Finding the pressure that gives Y2MgO4 (I4/mmm) a wanted mean nearest-neighbour distance

Question: at what pressure is the mean nearest-neighbour distance of Y2MgO4 (I4/mmm) equal to 1.993 Å, within 0.001 Å? Method: PBEsol calculations with GPAW 26.7.0. Keep in mind that runs can be done at 0, 2, 4 and 8 GPa and nowhere in between.

The first run, at 0 GPa, gives 2.020 Å. Because pressure usually brings the atoms closer together, a value that is too high points to 4 GPa. That run gives 2.006 Å.

From the last two runs, a linear estimate puts the target at about 7.7 GPa. At 8 GPa, the nearest available setting, the result is 1.993 Å. That is close enough to 1.993 Å, so we stop.